Which of 10 crystals of space group R-3 reaches a density of 4.5 g/cm³, within 0.1 g/cm³? To answer this, I computed the density of one candidate at a time with PBEsol in VASP 6.6.1. The mean atomic mass of each candidate is already known and is listed in the table below.

| candidate | mean atomic mass (u) |
|---|---|
| CaGeH6 | 14.84 |
| BaTeH6 | 33.87 |
| TiSbO3 | 43.52 |
| S | 32.06 |
| Ni6CuS16 | 40.38 |
| Se | 78.97 |
| RbZnBr3 | 78.11 |
| TiZnO3 | 32.25 |
| AlBH6 | 5.48 |
| LaYF6 | 42.73 |

Among crystals of space group R-3, a higher mean atomic mass has in earlier calculations mostly gone together with a higher density, and I relied on this to choose the next candidate. The first candidate was BaTeH6, for which I obtained a density of 4.3 g/cm³. The result lies below the target, which calls for a higher mean atomic mass. I took Ni6CuS16, at 40.38 u, and its calculation gave 4.5 g/cm³. This matches the target of 4.5 g/cm³ within the tolerance, so the search ended here after two runs.